We look for the crystal among 13 crystals of space group P-3m1 whose formation energy is -3.50 eV/atom, within 0.10 eV/atom, and calculate the formation energy of one candidate at a time with r2SCAN in VASP.

We already know the mean atomic mass of every candidate and list it below.

| candidate | mean atomic mass (u) |
|---|---|
| Hf3Nb2MoN6 | 75.11 |
| Al3Pd2 | 58.76 |
| NbMo2 | 94.94 |
| Fe3Co2Pd | 65.30 |
| Ca2SF2 | 30.04 |
| BaCd2P2 | 84.82 |
| Sr3SeO2 | 62.30 |
| ZnHg2TeSe2 | 125.35 |
| Sr3TaNb2O9 | 51.57 |
| SrMg2Bi2 | 110.84 |
| CsFeMo2O8 | 42.39 |
| Ta5NbC6 | 89.14 |
| AgPtBi2 | 180.23 |

Earlier results for crystals of space group P-3m1 show that those with a higher mean atomic mass mostly have a higher formation energy, and this guides the choice of the next candidate.

The search starts with Al3Pd2, whose formation energy comes out at -0.82 eV/atom. Too high, so we pick a crystal with a lower mean atomic mass. The choice is Ca2SF2, at 30.04 u, which gives -3.51 eV/atom. This crystal fits the target of -3.50 eV/atom, and the search concludes after two runs in total.